Aim: the biaxial strain in the (010) plane that brings the density of NaAlAsI (Fmmm) to 3.70 g/cm³, within 0.01 g/cm³. Method: PBE in VASP. The set of settings I can compute is fixed to -1, -0.5, 0, +0.5 and +1 %, and no other setting can be checked.

I start at 0 %. The result is 3.73 g/cm³.

The last run left the value too high. Given that stretching a crystal usually lowers its density, the next setting should be +1 %. With it I get 3.67 g/cm³.

Drawing a straight line through the last two runs puts the target at roughly +0.50 %. I take +0.5 %, the nearest available, and get 3.70 g/cm³.

This is within the tolerance, so I stop here.

Below, the runs described in this protocol are given in the order in which I made them.

```
strain (%)  density (g/cm³)
0                      3.73
1                      3.67
0.5                    3.70
```